Among 12 crystals of four elements, a density of 6.0 g/cm³, within 0.1 g/cm³, is sought. Each candidate is calculated in turn with optB88-vdW in CP2K 2026.2.

Each candidate is listed with its known mean atomic mass:

```
candidate          mean atomic mass (u)
HfSnSe2S2 (P3m1)                  86.54
ZrHfSi2Ge2 (C2)                   78.52
Al3GaSb3P (R3m)                   68.37
WMoTe3S (P3m1)                   115.77
Al3GaIn2As6 (Cm)                  69.15
ZrHfSe3S (P3m1)                   89.78
Ga5BSb2N4 (P3m1)                  54.91
Ta2Nb2AsP3 (Cm)                   89.44
MoSn2Se3S3 (Cm)                   74.05
NbVSiC (R3m)                      45.99
LiScI2N2 (P2_1/c)                 55.62
Al2Ga2Sb3P (Cmm2)                 73.71
```

Within crystals of four elements, earlier results show mean atomic mass and density mostly rising together, a higher mean atomic mass with a higher density. This guides the search.

1. The search starts with MoSn2Se3S3, which gives 5.0 g/cm³.
2. The value lies below the target, so HfSnSe2S2 is chosen for its higher mean atomic mass, 86.54 u. It yields 5.8 g/cm³.
3. Following a linear estimate, the target should lie at a mean atomic mass of about 89.66 u. No remaining crystal is closer to this than ZrHfSe3S, at 89.78 u. Its result is 6.0 g/cm³.

This is within the tolerance, and the search stops at this crystal after three runs.